Searching crystals of space group R3 for a target density

We look for a crystal among 12 crystals of space group R3 with a density of 5.331 g/cm³. A result within 0.100 g/cm³ counts. Each candidate is calculated on its own with LDA in SIESTA.

For each candidate, the mean atomic mass is known in advance. The values are listed here.

```
candidate   mean atomic mass (u)
Cr2SiGeTe6                 97.03
NaNb2AgO6                  41.27
InBAs2                     68.87
In3BiO6                    64.94
Li7NbO6                    16.96
GaIn6As7                   91.65
Zn2SiSnO6                  37.35
InAu4Bi                   185.28
Sc3GaO6                    30.06
Hg6TeSe5                  143.83
ScAlGa2Se6                 68.52
ScIn3O6                    48.54
```

For crystals of space group R3, earlier results show that the mean atomic mass and the density mostly rise together. So a higher mean atomic mass points to a higher density. I chose candidates with this in mind.

1. We start with Hg6TeSe5. The result is 8.202 g/cm³.
2. The value is too high, so the next crystal needs a lower mean atomic mass. We try Cr2SiGeTe6 (97.03 u) and get 6.126 g/cm³.
3. We draw a straight line through the last two results. It meets the target at a mean atomic mass of about 79.11 u. The nearest remaining crystal is InBAs2 (68.87 u). Its result is 5.282 g/cm³.

The value is close enough to 5.331 g/cm³. This crystal is the answer.